# Finding the thickness of a hydrogen-capped film with (10-11) faces that gives Si (P6_3/mmc) a chosen minimum direct gap

Which thickness of a hydrogen-capped film with (10-11) faces gives Si (P6_3/mmc) a minimum direct gap of 2.1 eV? We accept any result within 0.1 eV. To find out, we run GLLB-SC calculations in GPAW 26.7.0. Keep in mind how the structures were prepared. They were relaxed earlier with HSE06. Only the following settings can be chosen for a run: 4.4, 7.3, 10.3 and 13.2 Å.

At 4.4 Å, the first calculation yields 3.0 eV. The first run sat at one end of the range of settings, and its result came out too high. That leaves settings on one side only. The next run, at 7.3 Å, gives 2.1 eV. We are done. The run at 7.3 Å gives 2.1 eV, close enough to 2.1 eV. In total we needed two runs.